Calculations with PBE+D3(BJ) in GPAW determine the biaxial strain in the (0001) plane at which the strain normal to the plane of ZrHfS4 (P-3m1) comes to 0.3 %, within 0.1 %. Settings other than -1.6, -0.8, +0.8 and +1.6 % are not available.

A first run at +0.8 % yields -0.3 %. The value so far is too low. Since a crystal that is stretched in a plane usually gets thinner across it, the next setting is -0.8 %, which gives 0.3 %. This meets the target within the tolerance, and no further runs are needed.